### Setting the pressure to reach a chosen lattice thermal conductivity at 300 K in La2O3 (P-3m1)

The task is to set the pressure so that the lattice thermal conductivity at 300 K of La2O3 (P-3m1) is 9.66 W/(m K), give or take 0.40 W/(m K). We use PBEsol calculations in VASP 6.6.1. Only the following settings are possible for the runs: 0, 2.5, 5, 7.5 and 10 GPa.

We begin with a run at 0 GPa. It gives 4.10 W/(m K).

The search started at one end of the range, and the result was too low. That leaves only the settings on one side. I chose 2.5 GPa for the next run. The result was 5.70 W/(m K).

The direction was right, but the step was too small. A run at 5 GPa, further along, gives 7.50 W/(m K).

We draw a straight line through the last two results. It meets the target at about 8.0 GPa. So we run at 7.5 GPa, the closest available setting, and get 9.43 W/(m K).

So the target of 9.66 W/(m K) is met within the tolerance. It took four runs.

The next table shows every run in the order it was done.

| pressure (GPa) | lattice thermal conductivity at 300 K (W/(m K)) |
|---|---|
| 0 | 4.10 |
| 2.5 | 5.70 |
| 5 | 7.50 |
| 7.5 | 9.43 |